Among 13 crystals that contain titanium, one is wanted with a formation energy of −0.279 eV/atom, give or take 0.050 eV/atom. The formation energy comes from PET-OMat-S calculations in UPET, run for one candidate at a time. For each candidate, the mean nearest-neighbour distance is known from earlier calculations:

```
candidate            mean nearest-neighbour distance (Å)
TiNbSi4 (Amm2)                                     2.518
TiBrCl (Fddd)                                      2.753
TiVN2 (R-3m)                                       2.090
ZrTiPt2Si2 (Pmn2_1)                                2.531
TiNbVN3 (P-6m2)                                    2.135
TiTaSi2 (P4/mmm)                                   2.560
ZrTi2NbB8 (Cmmm)                                   1.980
TiCrSb (P-62m)                                     2.680
ZrTi2V2N5 (Immm)                                   2.094
TiMoN2 (P312)                                      2.153
HfTiNb2N4 (P2/m)                                   2.182
TiWGe2 (Pmm2)                                      2.679
TiVIrMo (F-43m)                                    2.668
```

Earlier results for crystals that contain titanium show that those with a larger mean nearest-neighbour distance mostly have a higher formation energy, which helps guide the choice.

Starting with TiVN2, the calculation gives −1.396 eV/atom.

Too low. Moving to a larger mean nearest-neighbour distance, the next choice is TiCrSb (2.680 Å), which yields −0.103 eV/atom.

The last two results, joined by a straight line, suggest a mean nearest-neighbour distance of about 2.600 Å. Next is therefore TiTaSi2, at 2.560 Å, the nearest remaining candidate, giving −0.277 eV/atom.

This crystal is within the tolerance, and the search is complete.